The task is to find which of 15 crystals of 5 elements has a Debye temperature of 265.88 K, give or take 10.00 K. Each candidate is calculated in turn with MACE-MPA-0, using MACE. For each of the candidates, the mean nearest-neighbour distance is known from previous calculations:

| candidate | structure | mean nearest-neighbour distance (Å) |
|---|---|---|
| MgZnCd2Te3Se | P1 | 2.64 |
| Ga2In2SbAsP2 | Pmm2 | 2.51 |
| Cd2Bi2S4IBr | Cm | 2.67 |
| NiPd6PtSi4Ge4 | Cm | 2.45 |
| CaMgSnPBr3 | Pmmm | 2.87 |
| NiPtRu2Si3Ge | Pm | 2.41 |
| AlGaIn3As2P3 | Pm | 2.51 |
| LuYSc2Ta4O16 | C2 | 1.96 |
| Al3In3Bi2SbAs3 | Cm | 2.66 |
| Sn8Pb2Te8SeS | Cmmm | 3.11 |
| InCuGeSnO6 | R3 | 1.99 |
| AlGaInSbAs2 | C2 | 2.56 |
| Hf4Si2GeSnO16 | P-4m2 | 1.81 |
| ZrHfTiGeO8 | I-4 | 1.89 |
| Al2In2SbAs2P | Pm | 2.50 |

For crystals of 5 elements, earlier results suggest a useful rule: where the mean nearest-neighbour distance is larger, the Debye temperature is mostly lower. This helps decide which candidate to try.

The first candidate is InCuGeSnO6, whose Debye temperature comes out at 391.78 K.

Too high, so we move to a larger mean nearest-neighbour distance. The choice is NiPd6PtSi4Ge4, whose mean nearest-neighbour distance is 2.45 Å, and its result is 323.71 K.

Following a straight line through the latest pair of results gives a mean nearest-neighbour distance of about 2.84 Å. At 2.87 Å, CaMgSnPBr3 is the closest candidate left, and it gives 231.06 K.

A straight line through the last two results puts the target at a mean nearest-neighbour distance of about 2.71 Å. Of the candidates left, Cd2Bi2S4IBr comes nearest (2.67 Å), and it gives 167.03 K.

Against expectation, the result for Cd2Bi2S4IBr is further from the target than before. The mean nearest-neighbour distance is only part of the story, and the search proceeds. To bring the value up toward the target, we take Ga2In2SbAsP2, with a smaller mean nearest-neighbour distance of 2.51 Å. Its result is 258.36 K.

The target of 265.88 K has now been reached closely enough, and this crystal ends the search after five runs.